**Finding a crystal with a target elastic constant C11 among crystals of four elements**

The task is to pick, from 15 crystals of four elements, a crystal whose elastic constant C11 is 489.1 GPa, within 20.0 GPa. The elastic constant C11 is computed with MACE-MPA-0 in MACE 0.3.16, one candidate after another.

The table below lists the volume per atom of each candidate, as known from earlier calculations.

```
candidate    structure  volume per atom (Å³)
Zr2Nb4C3N3        P3m1                  11.5
InCoNi2Sb         P3m1                  15.7
Li2AlAuAs2         R3m                  18.8
AlInCO          P6_3mc                  13.0
MgGeAsN           P3m1                  18.2
TiNb4CN4          P3m1                  10.9
ZnGa2GeO6        P-6m2                  11.4
Ti2TaCN2          P3m1                  10.5
HfTiWC             R3m                  15.1
MgPbTeSe           R3m                  28.3
Co3Ag5PdSn3       P3m1                  17.0
CuAgIrMo          P3m1                  15.2
TiCo3Ir3Mo       P-4m2                  13.3
ZrZnCu2Se4       I-42m                  23.9
LuGa2InO6        P-3m1                  12.0
```

Earlier results for crystals of four elements suggest that a larger volume per atom usually goes with a lower elastic constant C11, and we use that to guide the choice. First up is Li2AlAuAs2, and its elastic constant C11 is 90.1 GPa. That falls short, so the next candidate is Ti2TaCN2, with a smaller volume per atom of 10.5 Å³. Its result is 495.8 GPa. With this result the crystal counts as a match for 489.1 GPa, and no further candidates need to be checked.